### Screening crystals that contain indium for a target transverse speed of sound

Which of 14 crystals that contain indium has a transverse speed of sound of 3.67 km/s, within 0.10 km/s? To find out, we calculate the transverse speed of sound for one candidate after another with MACE-MPA-0 in MACE. Below is the mean nearest-neighbour distance of every candidate as obtained in earlier calculations.

<table>
<tr><th>candidate</th><th>mean nearest-neighbour distance (Å)</th></tr>
<tr><td>In2CuAsSe2 (I-4m2)</td><td>2.56</td></tr>
<tr><td>In3As2P (C222)</td><td>2.62</td></tr>
<tr><td>Mg2In2HgSn (Pm)</td><td>3.10</td></tr>
<tr><td>GaIn6Sb7 (R3)</td><td>2.80</td></tr>
<tr><td>AlGa3In2AsP5 (Cm)</td><td>2.43</td></tr>
<tr><td>Y3In2N5 (Immm)</td><td>2.38</td></tr>
<tr><td>Sc2Al2InN5 (R-3m)</td><td>2.18</td></tr>
<tr><td>InNiAuSn (P3m1)</td><td>2.66</td></tr>
<tr><td>InN (zinc blende)</td><td>2.19</td></tr>
<tr><td>Y2Sc4AlInN8 (P-1)</td><td>2.24</td></tr>
<tr><td>Sc3AlGaInN6 (Cm)</td><td>2.17</td></tr>
<tr><td>Al2Ga2InP5 (Cm)</td><td>2.40</td></tr>
<tr><td>YSc2In2N5 (R-3m)</td><td>2.33</td></tr>
<tr><td>InAu2 (I4/mmm)</td><td>2.84</td></tr>
</table>

To pick candidates, we rely on what earlier results for crystals that contain indium show: those with a larger mean nearest-neighbour distance mostly have a lower transverse speed of sound.

Starting with Mg2In2HgSn, the transverse speed of sound is 0.97 km/s. Below target. A candidate with a smaller mean nearest-neighbour distance is taken: In2CuAsSe2, mean nearest-neighbour distance = 2.56 Å, giving 1.90 km/s. Below target. The next choice is Sc2Al2InN5, with a smaller mean nearest-neighbour distance of 2.18 Å. Its result is 4.65 km/s. A straight line through the last two results puts the target at a mean nearest-neighbour distance of about 2.32 Å. Of the remaining candidates, YSc2In2N5 comes nearest with 2.33 Å, and it gives 3.88 km/s. Drawing a straight line through the two latest results suggests a mean nearest-neighbour distance of roughly 2.37 Å. The closest remaining crystal is Y3In2N5, at 2.38 Å, which yields 3.73 km/s. This crystal meets the tolerance, and the search closes after five runs.